Among 12 crystals of four elements, I searched for an effective hole mass of 2.156 mₑ within 0.080 mₑ, running PBEsol in VASP for one candidate at a time.

Known minimum direct gaps from earlier calculations, per candidate:

```
candidate     structure  minimum direct gap (eV)
Zn2Pb3Se2S3          Cm                     1.12
KLaC2O6          Pmn2_1                     3.93
ZnCd2HgTe4           Pm                     0.32
LiCoSeO             R3m                     0.64
Cs2Ge2Br3Cl3       P4mm                     0.47
K2LaAlTe4          C2/m                     0.35
CsGeI2Br             Cm                     0.66
Co2SbAsSe2         P2_1                     0.57
AlGaInN3           P2_1                     1.67
ZnBe3SeS3           R3m                     2.61
Zn3Cd3SeS5           Cm                     1.24
Mg2GaIn3O8         R-3m                     1.96
```

In crystals of four elements, the minimum direct gap and effective hole mass have mostly moved together in earlier results: a larger minimum direct gap, a larger effective hole mass. That is used to pick the next candidate. The first run, for Zn2Pb3Se2S3, gives 0.659 mₑ. The result is too low. ZnBe3SeS3, whose minimum direct gap is 2.61 eV and so larger, gives 0.427 mₑ. For ZnBe3SeS3 the value moved away from the target. The tendency with minimum direct gap does not hold here. Since the value is too low, a larger minimum direct gap is needed. KLaC2O6, with 3.93 eV, gives 2.117 mₑ. That is close enough to 2.156 mₑ to be within the tolerance, so this crystal is the one sought.